The search concerns HfSe2 (CdI2 type): which share of Se replaced by Te gives a lattice parameter a of 3.80 Å, within 0.01 Å? It is carried out with r2SCAN+D3(BJ) in VASP. Runs can be performed at the following settings only: 0, 25, 50, 75 and 100 %.

First, 75 % is tried, giving 3.91 Å. Too high. Since one run does not show which way to go, 50 % is tried next and gives 3.86 Å. A straight line through the last two runs reaches the target at about 20 %. The nearest available setting, 25 %, gives 3.80 Å. With this, the target of 3.80 Å is matched within the tolerance. The search ends here.